Dependence of the Fermi velocity of MnS (rock salt) on the biaxial strain in the (001) plane and search for a target value

Runs at different values of the biaxial strain in the (001) plane were performed with PBE in Quantum ESPRESSO in order to bring the Fermi velocity of MnS (rock salt) to 5.446 ×10⁵ m/s, within 0.030 ×10⁵ m/s. Runs are possible at -2.4, -1.2, 0, +1.2 and +2.4 % only, and no other settings were considered.

The initial run is performed at -2.4 % and gives 5.605 ×10⁵ m/s.

With the first run placed at the extreme setting and its value too high, all remaining candidates lay on one side. Of these, 0 % was calculated next and yielded 5.462 ×10⁵ m/s.

This result meets the target within the tolerance. The search was accordingly concluded, two runs having been made in all.